Which of 11 crystals that contain strontium has a band gap of 0.63 eV, within 0.10 eV? Calculations with PBE in GPAW, one candidate at a time, can find out. The atoms sit where a prior relaxation with LDA placed them.

The table below lists the mean atomic mass of each candidate, known beforehand.

| candidate | structure | mean atomic mass (u) |
|---|---|---|
| SrHfPt2 | Amm2 | 164.1 |
| BaSrZr2O6 | Pmm2 | 50.3 |
| Sr3P2O8 | R-3m | 34.8 |
| SrAu2SnO4 | P-3m1 | 83.0 |
| SrCaPb2O6 | Imm2 | 63.8 |
| SrNbTeO2 | P4/mmm | 68.0 |
| Sr2HfRuO6 | P4/mbm | 55.1 |
| BaSrZrTiO6 | Pmmm | 46.0 |
| Sr6SnPbO2 | P4/mmm | 88.4 |
| Ba2SrCaTi4O12 | Imm2 | 39.3 |
| Sr2ZrTiO6 | P4/mmm | 41.0 |

Previous results offer a hint for crystals that contain strontium: where the mean atomic mass is higher, the band gap is mostly smaller. Starting with SrAu2SnO4, the calculation gives 0.00 eV. To bring the value up, a crystal with a lower mean atomic mass is chosen: SrCaPb2O6, at 63.8 u. It gives 0.69 eV. This is the crystal the search was looking for, found after two runs.